Determination of the pressure at which Zn3SnO4 (P3m1) attains a target lattice parameter c

Calculations with PBEsol in VASP were used to find the pressure that brings the lattice parameter c of Zn3SnO4 (P3m1) to 11.32 Å within 0.01 Å. Within this data set, the setting takes the values 0, 2, 4 and 8 GPa only.

At 8 GPa, the first calculation yields 11.24 Å.

The value obtained so far is too low, and pressure usually shortens the lattice parameters. The search therefore moved to 2 GPa, where the result is 11.32 Å. This is within the tolerance, and the search ends after two runs.